### Finding the biaxial strain in the (10-10) plane that gives Ga2In2As3P (P3m1) a chosen density

The question now is at which biaxial strain in the (10-10) plane the density of Ga2In2As3P (P3m1) reaches 4.835 g/cm³, to within 0.010 g/cm³. I answer it with PBE calculations in CP2K. For this question I work with the settings 0, +1, +2 and +3 % only, because those are the ones at which a run can be done.

At 0 % I obtain 4.962 g/cm³. The value so far is too high. Since stretching a crystal usually lowers its density, I move to +1 %, which gives 4.897 g/cm³. The linear estimate from the last two runs is about +2.0 %. The nearest setting I can use is +2 %, and there I obtain 4.829 g/cm³. This is near enough to 4.835 g/cm³, and the search is finished.